**Crystals that contain tin: selection by effective hole mass**

A search was made among 8 crystals that contain tin for an effective hole mass of 0.242 mₑ, within 0.030 mₑ, with each candidate calculated in turn using SCAN in VASP. Before these calculations, the structures were relaxed with rev-vdW-DF2. The following table records the minimum direct gap of the candidates, taken from calculations made earlier.

| candidate | structure | minimum direct gap (eV) |
|---|---|---|
| SnPbBr4 | P2/m | 2.42 |
| GeSnS2 | Pmc2_1 | 1.37 |
| GeSnSe2 | P2_1/m | 0.95 |
| GeSnSe2 | Cmc2_1 | 0.35 |
| CdSn3O4 | P4mm | 1.41 |
| GeSnS2 | P2_1/m | 1.11 |
| ZnGeSn2O4 | Cm | 1.40 |
| GeSnO2 | P2_1/m | 2.13 |

Earlier results for crystals that contain tin showed that those with a larger minimum direct gap mostly had a larger effective hole mass, and this guided the choice of candidates. SnPbBr4 was calculated first, and its effective hole mass was found to be 0.948 mₑ. The value lay above the target, so the search moved to a smaller minimum direct gap. For GeSnO2, with 2.13 eV, the calculation gave 0.594 mₑ. As the value exceeded the target, the next candidate was CdSn3O4, whose minimum direct gap was smaller at 1.41 eV. The result was 0.861 mₑ. Contrary to the rule of thumb, the calculation for CdSn3O4 led away from the target. The minimum direct gap was therefore not a complete guide. To lower the result, a candidate with a smaller minimum direct gap was selected, namely GeSnSe2 (P2_1/m) (0.95 eV). It gave 0.242 mₑ. This crystal satisfied the requirement of 0.242 mₑ, and the search closed after four runs.